At which share of Sn replaced by Ge does the volume per atom of Sn3N4 (I-43d) reach 11.772 Å³, within 0.200 Å³? Calculations with PBEsol in Quantum ESPRESSO 7.5 should answer this. The available settings are 0, 33.3, 66.7, 83.3 and 100 %, and no others.

Run one is at 66.7 % and yields 12.387 Å³.

The value is above the target. To see which way the setting acts, we try 100 % and get 11.291 Å³.

Going by a straight line through the last two results, the target should be near 85 %. At 83.3 %, the nearest setting, we get 11.879 Å³.

Good enough. The search is finished.